I looked for the strain along [1-100] under uniaxial stress at which W2Se3S (P3m1) has a density of 8.85 g/cm³, allowing 0.01 g/cm³ either way, and used PET-MAD-S 1.6+D3(BJ) in UPET 0.3.1 for every run. Runs can be done at -0.75, 0, +0.75 and +1.5 % and at no other setting.

The search began at 0 %, with a result of 8.81 g/cm³.

At this point the result was too low. It is known that stretching a crystal usually lowers its density, and that told me which side to search on. The next setting was -0.75 %, with a result of 8.85 g/cm³. Since this lies within the tolerance, no further runs were needed. The search took two runs in total.